The question is which of 9 crystals of space group P2/m comes within 0.02 eV/atom of a formation energy of -1.94 eV/atom. Calculations with LDA in CP2K 2026.2 check one candidate at a time.

The mean nearest-neighbour distance of each candidate is known from earlier calculations and appears below.

```
candidate	mean nearest-neighbour distance (Å)
Al3Co2Ag	2.4208
InSbTe3	2.9633
Bi4Te4SeS	3.0087
Sb4Te4SeS	2.9376
AlGaCu2O4	1.8632
TiSnSe4	2.5667
BiSbTe3	3.0347
Cd3SeS2	2.7042
As4Te4SeS	2.7493
```

Earlier results on crystals of space group P2/m guide the selection. Where the mean nearest-neighbour distance is larger, the formation energy is mostly higher as well. The first calculation treats Cd3SeS2 and yields -0.54 eV/atom. The result exceeds the target. We move to a smaller mean nearest-neighbour distance and pick AlGaCu2O4 (1.8632 Å), which gives -1.93 eV/atom. This is the crystal sought. The search takes two runs in all.